We look for the share of S replaced by Se that gives BaAg2GeS4 (I-42m) a band gap of 0.517 eV, within 0.030 eV, using r2SCAN calculations in VASP 6.6.1. You may choose from 0, 25, 50, 75 and 100 %, and no other settings are possible.

A first calculation at 100 % yields 0.360 eV.
Since the starting setting was an extreme one and its result came out too low, the search can only move in one direction. Trying 75 % gives 0.530 eV.
This result lies within the tolerance, and the search ends here.
An interpolated setting for exactly 0.517 eV would be about 76.9 %.